This section describes how I searched 11 crystals that contain phosphorus for a longitudinal speed of sound of 3.82 km/s (within 0.10 km/s), computing the longitudinal speed of sound for each candidate in turn with GFN1-xTB in tblite. For reference, the candidates and their volume per atom, known from earlier calculations, are:

| candidate | structure | volume per atom (Å³) |
|---|---|---|
| In2AsP | F-43m | 27.237 |
| In5As4P | I-4 | 27.753 |
| AlGa3In2P6 | Cm | 21.122 |
| In2AsP | Ima2 | 27.239 |
| Al5As2P3 | I-4m2 | 21.461 |
| In5AsP4 | I-4 | 26.857 |
| AlGa2In2P5 | R3m | 23.504 |
| Al2Ga3As4P | R3m | 22.778 |
| Al2GaInP4 | Pm | 22.729 |
| B4PN3 | Cm | 7.425 |
| In4As3P | I-42m | 27.664 |

I picked the next candidate using a trend seen in earlier results for crystals that contain phosphorus, where those with a larger volume per atom mostly have a lower longitudinal speed of sound.

For the first candidate, AlGa3In2P6, the calculation gives 4.61 km/s. Because this is too high, I picked Al2Ga3As4P next, with a larger volume per atom (22.778 Å³). The calculation yields 4.83 km/s. Contrary to expectation, Al2Ga3As4P ends up further from the target, a reminder that the volume per atom is not all that counts. I continued from this point. Since the result exceeds the target, the next candidate has a larger volume per atom. I took AlGa2In2P5 (23.504 Å³) and obtained 5.40 km/s. The result of AlGa2In2P5 departs from the expected trend and moves away from the target, so more than the volume per atom is involved. The search went on. To bring the result down, I turned to In5AsP4, which has a larger volume per atom of 26.857 Å³. Its result is 4.44 km/s. The value is above the target. Moving to a larger volume per atom, I calculated In5As4P, whose volume per atom is 27.753 Å³, and found 3.76 km/s. This crystal is therefore the one I was looking for.